Finding the biaxial strain in the (0001) plane that sets the volume per atom of GaInAs2 (R-3m)

For GaInAs2 (R-3m), we search for the biaxial strain in the (0001) plane that gives a volume per atom of 20.650 Å³ within 0.020 Å³. The runs use PBE+D4 in CP2K 2026.2. Calculations are available only at -1.6, -0.8, 0, +0.8 and +1.6 %.

Run one uses 0 % and gives 20.865 Å³. Because stretching a crystal usually gives it more volume, a result that is too high points to -1.6 %. That setting gives 20.651 Å³. The run at -1.6 % gives 20.651 Å³ and meets the target.